Runs with RPBE in Quantum ESPRESSO were used to locate the biaxial strain in its plane at which the effective electron mass of W2TeSe3 (single layer) equals 0.310 mₑ to within 0.006 mₑ. Before these calculations, the structures had been relaxed with PBE. The set of possible settings is fixed: 0, +0.8, +1.6 and +3.2 %.

I started at 0 %, which gives 0.431 mₑ.
The first result, taken at the outermost setting, exceeded the target. The search can only move one way from there, so +1.6 % followed, giving 0.332 mₑ.
The last step went the right way but not far enough, so the next run is at +3.2 %, further along. It gives 0.307 mₑ.
The value is acceptably close to 0.310 mₑ, so no further runs are needed.
The runs, interpolated, place exactly 0.310 mₑ at around +3.008 %.